On the share of Te replaced by Se at which Zn4Cd2Te3S3 (Cm) attains a set volume per atom

Target: a volume per atom of 25.490 Å³ for Zn4Cd2Te3S3 (Cm), within 0.100 Å³, reached by adjusting the share of Te replaced by Se. Each run is a Stillinger-Weber calculation in LAMMPS. Only the settings 0, 33.3, 66.7 and 100 % can be used for runs.

The search begins at 66.7 %, which gives 23.775 Å³. This lies below the target. For a second point, the run at 33.3 % gives 24.654 Å³. A straight line through the two latest results meets the target at about 2 %. The setting 0 % is taken as nearest and gives 25.532 Å³. The target is reached within the tolerance, and the search is stopped.